Goal: find, among 8 crystals that contain phosphorus, a crystal with a minimum direct gap of 0.93 eV, within 0.03 eV. We run LDA in FLEUR on one candidate at a time. All structures had already been relaxed with PBEsol before these calculations.

The table below gives the mean atomic mass for all candidates, known in advance.

| candidate | structure | mean atomic mass (u) |
|---|---|---|
| AlInP2 | P3m1 | 50.94 |
| SrZn2P2 | P-3m1 | 56.07 |
| GaIn3P4 | P-4m2 | 67.26 |
| La4MgP4O | P-43m | 71.98 |
| GaBPN | P3m1 | 31.38 |
| AlBP2 | R3m | 24.93 |
| GaB2PN2 | I-4m2 | 25.06 |
| CaCd2P2 | P-3m1 | 65.37 |

For crystals that contain phosphorus, a higher mean atomic mass has mostly gone with a smaller minimum direct gap in earlier results, so that's a useful guide here.

We begin with La4MgP4O and get a minimum direct gap of 0.15 eV.

Since the result is below the target, we pick GaBPN with its lower mean atomic mass of 31.38 u. That gives 0.46 eV.

This is too low. A crystal with a lower mean atomic mass is next. This is AlBP2, with a mean atomic mass of 24.93 u. It gives 1.47 eV.

A straight line through the last two results puts the target at a mean atomic mass of about 28.38 u. The closest remaining candidate is GaB2PN2, at 25.06 u, and it gives 0.88 eV.

So here's where we ended up after four runs. Going by the results and the rule we searched with, the crystal we want should have a mean atomic mass between 24.93 u and 25.06 u. None of the candidates we haven't tried falls in that window, though. The closest we got was GaB2PN2, at 0.88 eV.